Using PBEsol in VASP 6.6.1, we look for the biaxial strain in the (001) plane that brings the lattice thermal conductivity at 300 K of ZnSnP2 (I-42d) to 34.4 W/(m K), within 0.2 W/(m K). We're limited here, because the only settings available for a run are -1, 0, +1 and +2 %.

Beginning at 0 %, the result is 38.5 W/(m K).

That is too high, and from a single run we can't tell which way to move, so the second run goes at +1 %. It gives 36.9 W/(m K).

Drawing a straight line through the last two points puts the target near +2.6 %, so we go to +2 %, the closest available setting, and get 34.5 W/(m K).

That result is within the tolerance, and the search ends.